Matching a target maximum gap near the Fermi level among gallium-doped crystals

The question is which of 10 gallium-doped crystals has a maximum gap near the Fermi level of 2.663 eV, within 0.100 eV. To answer it, the maximum gap near the Fermi level is calculated with r2SCAN in VASP, one candidate after the other. For each candidate, the change in volume per atom is already available from earlier calculations.

| candidate | crystal structure | defect | change in volume (%) |
|---|---|---|---|
| Si7Ge | P2_1/m | Ga-doped, cell of 32 atoms | 0.4 |
| GeN2 | Pa-3 | Ga-doped, cell of 24 atoms | 0.9 |
| SrSiO3 | cubic perovskite | Ga-doped, cell of 40 atoms | 2.8 |
| BeCdHgSe3 | P3m1 | Ga-doped, cell of 24 atoms | -0.6 |
| Pb3Se2S | Immm | Ga-doped, cell of 30 atoms | -1.9 |
| GeC | zinc blende | Ga-doped, cell of 32 atoms | 0.3 |
| Sc3InN4 | C2/m | Ga-doped, cell of 32 atoms | -1.6 |
| WSnO4 | P2_13 | Ga-doped, cell of 24 atoms | -1.4 |
| ScAlO3 | R3c | Ga-doped, cell of 40 atoms | 1.3 |
| CdSiP2 | I-42d | Ga-doped, cell of 32 atoms | 0.9 |

Earlier results indicate that, for gallium-doped crystals, the maximum gap near the Fermi level is mostly larger where the change in volume per atom is larger. The choice of candidates follows this pattern.

First in line is Ga-doped ScAlO3, with a calculated value of 5.249 eV.

Too high. A smaller change in volume per atom should help, so Ga-doped WSnO4 (-1.4 %) comes next and yields 1.609 eV.

Next comes Ga-doped BeCdHgSe3, whose change in volume per atom of -0.6 % is closest to the linear estimate of -0.6 %. Its result is 0.765 eV.

For Ga-doped BeCdHgSe3, the result moved away from the target. This shows that the change in volume per atom is not the whole story. The search goes on from here. To bring the value up, the search moves to a larger change in volume per atom. With 0.9 %, Ga-doped GeN2 is chosen, and it gives 2.664 eV.

This crystal meets the target within the tolerance, which ends the search after four runs.